The task was to determine at which share of S replaced by Te Cs2HgS2 (Pbam) has a lattice parameter a of 8.628 Å to within 0.040 Å. I answered it with PET-MAD-S 1.6 runs in UPET. Calculations can be carried out at 0, 25, 50, 75 and 100 % and at no other setting.

I started at 25 % and obtained 8.221 Å. With the value too low and only one run done, I chose 0 % as a probe. It gave 8.009 Å. A straight line through the last two runs reaches the target at about 73 %. The nearest available setting is 75 %, which gave 8.616 Å. The result lies within the tolerance of the target, so no further runs are needed.